The question was which of these 11 crystals that contain zirconium has a formation energy of -3.3212 eV/atom, give or take 0.1000 eV/atom. I ran the candidates one by one with MACE-MPA-0 in MACE. Below is what earlier calculations give for the volume per atom of each candidate.

| candidate | volume per atom (Å³) |
|---|---|
| ZrVMn (Imma) | 15.40 |
| ZrTeO (half-Heusler) | 22.49 |
| BaSrZrSnO6 (P4/mmm) | 14.71 |
| Zr2NbO6 (P-3m1) | 11.12 |
| Zr6AlSnC2 (Fm-3m) | 18.68 |
| ZrCuGe2 (P4/nmm) | 16.79 |
| ZrHfSi2 (Pmmm) | 18.10 |
| ZrHfInTlO6 (Cm) | 20.85 |
| ZrNbPb2O6 (Pmm2) | 14.82 |
| Zr2SnPb3O9 (Cmmm) | 14.64 |
| ZrTiO4 (Pc) | 11.38 |

Among crystals that contain zirconium, a larger volume per atom mostly goes with a higher formation energy. That guides the choice here. The first run was for ZrNbPb2O6. It gave a formation energy of -2.3335 eV/atom. That is too high, so I picked a crystal with a smaller volume per atom: ZrTiO4, at 11.38 Å³. It gave -3.3415 eV/atom. That matches -3.3212 eV/atom within the tolerance. This is the one. It took two runs.